# Setting the lattice parameter c of Al3NiW (I4mm) by pressure

Calculations with rev-vdW-DF2 in VASP 6.6.1 determine at which pressure the lattice parameter c of Al3NiW (I4mm) reaches 14.2400 Å, to within 0.0070 Å. Calculations are available only at 0, 2.5, 5, 7.5 and 10 GPa.

The search starts at 0 GPa, which gives 14.3480 Å. The value so far is too high. Since pressure usually shortens the lattice parameters, the next run uses 5 GPa, which gives 14.2714 Å. Drawing a straight line through the last two points puts the target near 7.0 GPa. At 7.5 GPa, the nearest available setting, the value is 14.2386 Å. With 14.2386 Å at 7.5 GPa, the target is met after three runs.